Adjusting pressure to reach a target lattice parameter a for Zr2HfO6 (P-3m1)

We sought the pressure at which the lattice parameter a of Zr2HfO6 (P-3m1) reaches 3.591 Å, within 0.002 Å, using PBE calculations in Quantum ESPRESSO 7.5. Runs are available at 0, 2, 4 and 8 GPa and at no other settings.

A calculation at 0 GPa gives a value of 3.612 Å. The current value is too high. As pressure usually shortens the lattice parameters, the appropriate next setting is 4 GPa, and this yields 3.592 Å. This meets the target within the tolerance, and the search is therefore complete.